**The volume per atom of Ta3Nb3V2N8 (P3m1) as a function of strain along [11-20] under uniaxial stress**

The aim was to find the strain along [11-20] under uniaxial stress at which the volume per atom of Ta3Nb3V2N8 (P3m1) came to 10.082 Å³, within 0.009 Å³. The runs used PBEsol in VASP 6.6.1. Only a fixed set of settings was available for the simulations: -3, -2, -1 and 0 %.

The initial run was made at −2 % and gave 10.015 Å³. With the current value too low, the search drew on a basic fact: stretching a crystal usually gives it more volume. Following it, the next run was made at 0 % and gave 10.135 Å³.

A straight line through the last two runs reached the target at about −0.9 %. The nearest available setting was −1 %, which gave 10.077 Å³. The value was within the tolerance of the target, which ended the search after three runs.